# Biaxial strain in the (11-20) plane needed to reach a target density in HfWN (P31m)

The task is to find the biaxial strain in the (11-20) plane at which HfWN (P31m) has a density of 15.52 g/cm³, to within 0.02 g/cm³. The calculations use LDA in VASP. Keep in mind that runs exist only for 0, +0.8, +1.6 and +2.4 %, so the answer must be one of these settings.

The first run, at 0 %, gives 15.99 g/cm³. Because stretching a crystal usually lowers its density, a result that is too high tells us which side to search on. The next run uses +1.6 % and gives 15.68 g/cm³. A straight line through the last two runs reaches the target at about +2.43 %. The nearest available setting is +2.4 %, which gives 15.53 g/cm³. The value is within the tolerance, which completes the search after three runs.